We look for the strain along [010] under uniaxial stress that brings the density of Ni3PtGe4 (Pm) to 9.610 g/cm³, allowing a tolerance of 0.006 g/cm³. The calculations use r2SCAN in VASP. Calculations are available only at 0, +1.5, +3 and +4.5 %, so the answer has to be one of these settings.

We begin at +3 % and obtain 9.655 g/cm³. The value so far is too high. Since stretching a crystal usually lowers its density, the next setting to try is +4.5 %, which gives 9.613 g/cm³. With 9.613 g/cm³ at +4.5 %, the target of 9.610 g/cm³ is met, after two runs.